The aim is to determine the pressure at which the density of Al2CoRu (Heusler) reaches 7.851 g/cm³ to within 0.030 g/cm³. The question is addressed through calculations with PBEsol in Quantum ESPRESSO 7.5. Runs were possible at 0, 5, 10, 15 and 20 GPa only, and the discussion below is confined to these settings.

As a starting point, the calculation at 0 GPa gives 7.238 g/cm³. At 10 GPa, the calculation gives 7.571 g/cm³. This setting was selected because the preceding value was too low and because pressure raises the density. Drawing a straight line through the two most recent results, the target would be met at approximately 18.4 GPa. The calculation is therefore made at 20 GPa, the nearest available setting, and gives 7.857 g/cm³. As this value is within the tolerance of the target, the search is concluded, having required three runs in total.